Among 15 films that contain gallium, we look for one with a band gap of 3.1 eV, within 0.1 eV. Each candidate is calculated in turn, using PBEsol in VASP. Earlier calculations give the following values of mean nearest-neighbour distance for the candidates.

| candidate | crystal structure | film | mean nearest-neighbour distance (Å) |
|---|---|---|---|
| AlGa2AsP2(11-20) | P3m1 | 3.9 Å | 2.312 |
| Al3GaSb3P(010) | Cm | 4.2 Å | 2.466 |
| GaIn2P3(100) | I-4m2 | 6.1 Å | 2.449 |
| AlGaAu(110) | half-Heusler | 8.5 Å | 2.605 |
| AlGaO3(100) | – | 12 Å, Al at the surface | 1.844 |
| GaInBi2(001) | P-4m2 | 4.8 Å | 2.999 |
| ZnGa2Au3(001) | – | 9 Å, Zn at the surface | 2.568 |
| LiGa3(111) | Cu3Au type | 4.6 Å | 2.768 |
| Ga3SbAsP(010) | Imm2 | 6.1 Å | 2.435 |
| GaInSbN(11-20) | P3m1 | 7.7 Å | 2.133 |
| VGaSb(0001) | P3_112 | 11.6 Å | 2.662 |
| AlGa2P3(100) | Imm2 | 3.9 Å | 2.285 |
| Al4GaSb2P3(11-20) | R3m | 8.1 Å | 2.434 |
| Ga3In2As4P(11-20) | R3m | 6.1 Å | 2.449 |
| Al3Ga2Sb4As(11-20) | R3m | 8.6 Å | 2.589 |

We choose with a rule drawn from earlier results for films that contain gallium: a larger mean nearest-neighbour distance mostly means a smaller band gap. We calculate Ga3SbAsP(010) first and obtain 0.0 eV. To bring the value up, we pick AlGaO3(100), whose mean nearest-neighbour distance of 1.844 Å is smaller. This yields 3.1 eV. That matches 3.1 eV within the tolerance, so this crystal is the one sought, found after two runs.